### Screening crystals that contain silicon by formation energy

Using SCAN+rVV10 in VASP, I calculated the formation energy for one candidate at a time, to find which of 10 crystals that contain silicon reaches -2.5795 eV/atom within 0.1000 eV/atom. Earlier calculations provide the mean nearest-neighbour distance for all of the candidates, which I list here.

| candidate | mean nearest-neighbour distance (Å) |
|---|---|
| Si3Ge3SnC (P3m1) | 2.2353 |
| Ti2WSi6 (C222) | 2.5275 |
| Si3Ge3PbC (P3m1) | 2.2473 |
| TiIrSi (P-62m) | 2.4752 |
| Mg2SiGeO6 (C2/m) | 1.8679 |
| SiO2 (I-42d) | 1.6100 |
| CoSi2 (fluorite) | 2.2931 |
| SiO2 (C222_1) | 1.6045 |
| SiS2 (I-42d) | 2.1316 |
| SiSnPb2P4 (I-4) | 2.4435 |

The search was guided by a trend seen in earlier results for crystals that contain silicon, namely that a larger mean nearest-neighbour distance mostly comes with a higher formation energy.

The first candidate was TiIrSi, for which the formation energy came out as -1.1121 eV/atom.

This value is too high. A smaller mean nearest-neighbour distance was called for, so I chose Si3Ge3SnC, at 2.2353 Å, which gave 0.2313 eV/atom.

With Si3Ge3SnC the result moved the wrong way, contrary to expectation from the mean nearest-neighbour distance. Other factors evidently play a part, and I carried on with the search. To bring the value down, the next crystal needed a smaller mean nearest-neighbour distance. I took SiO2 (C222_1), with 1.6045 Å, and the result was -3.0944 eV/atom.

A linear estimate from the last two results gives a mean nearest-neighbour distance of about 1.7022 Å. The closest remaining candidate is SiO2 (I-42d), with 1.6100 Å, which gave -3.0958 eV/atom.

The result for SiO2 (I-42d) moved away from the target, against the rule of thumb, so the mean nearest-neighbour distance is evidently not all that counts. I continued the search nonetheless. To bring the value up, the next crystal needed a larger mean nearest-neighbour distance. I took Mg2SiGeO6, with 1.8679 Å, and the result was -2.6405 eV/atom.

That result identifies the crystal I was looking for, and no further candidates were examined.